This memo tracks a search through 11 crystals of four elements for an effective hole mass of 0.9 mₑ, within 0.1 mₑ. Each candidate is run separately with HSE06 in the unnamed code.

For each candidate, the minimum direct gap from earlier calculations is listed below.

| candidate | minimum direct gap (eV) |
|---|---|
| ZnBiAsSe (R3m) | 0.635 |
| MgSnAsP (R3m) | 0.439 |
| Mg2GeSnS6 (R3) | 2.268 |
| TiGeN2O (Cc) | 4.077 |
| Al2Cu2Te3S (C2) | 2.098 |
| GaInHgTe4 (I-4) | 1.403 |
| Ca3MgC4N8 (R-3m) | 5.246 |
| Zn3Be2SeS4 (I-4m2) | 3.868 |
| GaCu2BSe4 (I-4) | 2.120 |
| Ga4GeSb2Se (I-42m) | 0.633 |
| La4TeSO4 (Cmmm) | 3.425 |

The choice is guided by earlier results for crystals of four elements, where a larger minimum direct gap usually came with a larger effective hole mass. First up is GaInHgTe4, with an effective hole mass of 0.2 mₑ. Too low. Next is La4TeSO4, whose minimum direct gap is larger at 3.425 eV, and it gives 0.6 mₑ. From the last two runs, a linear estimate suggests a minimum direct gap near 4.941 eV. Ca3MgC4N8 is closest among the rest at 5.246 eV, and it comes out at 0.9 mₑ. Done. Ca3MgC4N8 gives 0.9 mₑ, close enough to 0.9 mₑ, and it took three runs.